Calculations with UPET at the PET-MAD-S 1.6 level are employed to determine the biaxial strain in the (0001) plane at which the density of CdPbTeSe (R3m) equals 7.532 g/cm³ within 0.010 g/cm³. Calculations are available only at 0, +1, +2 and +3 %, so the answer has to be drawn from these settings.

A calculation at 0 % provides the starting value of 7.603 g/cm³.

The result so far was too high, and since stretching a crystal usually lowers its density, the next run used +1 %, which gave 7.527 g/cm³.

The result is therefore close enough to the target, and the search concluded after two runs.